We want the isotropic strain at which Ti (hcp) has a pressure of -3.8 GPa, within 0.6 GPa. To find it, runs are made with PBEsol in the unnamed plane-wave code. A run may be requested at -3, -2.5, -2, -1.5, -1, -0.5, +0.5, +1, +1.5, +2, +2.5 and +3 %, but not at any other setting.

The search starts at -1.5 %. The result there is 5.8 GPa. So far the result is too high. Given that compressing the lattice raises the pressure, the setting on the side indicated is +2 %, and it yields -6.3 GPa. Drawing a straight line through the last two results, we expect the target at about +1.28 %. The nearest setting we can use is +1.5 %. It gives -4.9 GPa. A straight line through the last two runs reaches the target at about +1.11 %. The nearest available setting is +1 %, which gives -3.4 GPa. That is close enough to the target to count, and the search ends here.

The table below lists every run described above, in the order in which it was carried out.

```
strain (%)  pressure (GPa)
-1.5                   5.8
2                     -6.3
1.5                   -4.9
1                     -3.4
```